At which biaxial strain in the (001) plane does the minimum optical phonon frequency of Sc3InN4 (C2/m) come to 107.4 cm⁻¹, within 1.0 cm⁻¹? We determine this with PBE in VASP. Only the settings 0, +0.75, +1.5 and +2.25 % are open to calculation.

At 0 %, the first run yields 128.8 cm⁻¹.

A first result above the target at the outermost setting leaves only one direction open. The search therefore turns to +1.5 % and finds 115.0 cm⁻¹.

A straight line through the last two runs reaches the target at about +2.33 %. The nearest available setting is +2.25 %, and it gives 107.8 cm⁻¹.

The value falls within the tolerance, and the search concludes here.